This entry tracks a search for the biaxial strain in its plane that brings the minimum direct gap of Al2GaIn3Se6 (single layer) to 1.742 eV, within 0.007 eV, using PBEsol calculations in GPAW. Calculations are available only at the following settings: 0, +0.75, +1.5 and +2.25 %.

At 0 %, the starting point, the result is 1.778 eV. The first run sat at one end of the available settings and its value came out too high. That leaves only the settings on one side, so the next run uses +0.75 %, which gives 1.760 eV.

A straight line through the last two runs reaches the target at about +1.50 %. The nearest available setting is +1.5 %, which gives 1.742 eV. The search is finished: the result lies within the tolerance, reached in three runs.